At which biaxial strain in the (0001) plane does the volume per atom of MnCoO3 (R-3) come to 9.24 Å³, within 0.02 Å³? We answer this with PBEsol calculations in VASP 6.6.1. The available settings are -1.6, -0.8, 0, +0.8 and +1.6 %. No others can be used.

A run at +0.8 % comes first. It returns 9.39 Å³. The value so far is too high. We know that stretching a crystal usually gives it more volume. The next setting is therefore 0 %. It gives 9.31 Å³. Draw a straight line through the last two points. It meets the target near -0.70 %. At -0.8 %, the closest setting, we get 9.24 Å³. The target of 9.24 Å³ is met within the tolerance. The search stops here.